Calculations with Quantum ESPRESSO at the PBEsol level were used to find the strain along [100] under uniaxial stress for which the volume per atom of SrRuO3 (I4/mcm) lies within 0.005 Å³ of 11.863 Å³. Only a fixed set of settings could be run, namely -0.75, 0, +0.75 and +1.5 %.

I began at +1.5 %, which gave 11.955 Å³.

The last result was too high, and because stretching a crystal usually gives it more volume, the following run used +0.75 %. It returned 11.924 Å³.

According to a linear estimate, the target lies at about -0.73 %. The run at -0.75 %, as close to this as the settings allow, gave 11.861 Å³.

Since this value lies within the tolerance, no further runs were needed, and the search took three runs in total.